The question is which of 10 films that contain silver has an electron affinity of 3.76 eV, to within 0.06 eV. We answer it with PBEsol calculations in VASP 6.6.1, one candidate at a time.

Earlier calculations provide the mean nearest-neighbour distance for every candidate, as the following table shows.

| candidate | crystal structure | film | mean nearest-neighbour distance (Å) |
|---|---|---|---|
| AgCl(001) | rock salt | 21.8 Å | 2.706 |
| GaAgO2(11-20) | R-3m | 9.0 Å | 1.957 |
| AlAgO2(11-20) | R-3m | 5.8 Å | 1.869 |
| Cu2AgCl3(100) | I-4m2 | 5.7 Å | 2.290 |
| AlAgSe2(110) | I-42d | 4.2 Å | 2.398 |
| Li3AgPCl(11-20) | R3m | 10.6 Å | 2.394 |
| Ba2AgSb(110) | Heusler | 11.6 Å | 3.449 |
| Na2Ag5Br7(110) | – | 14 Å, Na at the surface | 2.810 |
| CuAgS(100) | Cmcm | 7.8 Å | 2.254 |
| LiAgCl2(11-20) | R3m | 4.0 Å | 2.361 |

For films that contain silver, earlier results link a larger mean nearest-neighbour distance to a smaller electron affinity in most cases, which directs the search. For Na2Ag5Br7(110), the first candidate, we obtain an electron affinity of 3.26 eV. Being below the target, this points to a crystal with a smaller mean nearest-neighbour distance, and Li3AgPCl(11-20), at 2.394 Å, yields 2.93 eV. Contrary to the rule of thumb, Li3AgPCl(11-20) lands further from the target, which shows that mean nearest-neighbour distance is not all that counts. The search goes on. Since the result is too low, the next candidate has a smaller mean nearest-neighbour distance. For AlAgO2(11-20) (1.869 Å), we obtain 3.77 eV. This crystal is the one sought, and the search ends.